**Selecting from crystals that contain gallium by effective electron mass**

Using optB88-vdW in SIESTA, we calculate the effective electron mass of 12 crystals that contain gallium one at a time until we find one that reaches 0.188 mₑ within 0.009 mₑ.

Before starting, we list the minimum direct gap of each candidate, which is known from earlier calculations.

```
candidate	minimum direct gap (eV)
GaF3 (R-3c)	4.73
YGaIn2N4 (Pm)	0.68
LuAlGa2O6 (R3)	2.91
LaGaO3 (cubic perovskite)	3.51
GaInS2 (P-6m2)	0.71
Ga6AsP5 (Cm)	1.12
AlGa2AsP2 (P3m1)	1.05
LuAlGa2Se6 (R3)	0.35
GaAlP2 (P-4m2)	1.74
GaSe (R3m)	0.50
GaBP2 (P-4m2)	0.92
LuAlGa2S6 (R3)	1.05
```

Our choice is guided by earlier results for crystals that contain gallium, in which a larger minimum direct gap mostly went along with a larger effective electron mass.

1. The search opens with Ga6AsP5, whose calculated effective electron mass is 0.075 mₑ.
2. As the last result is too low, we pick GaAlP2, whose minimum direct gap of 1.74 eV is larger, and find 0.193 mₑ.

That falls within the tolerance, so the search ends here with this crystal after two runs.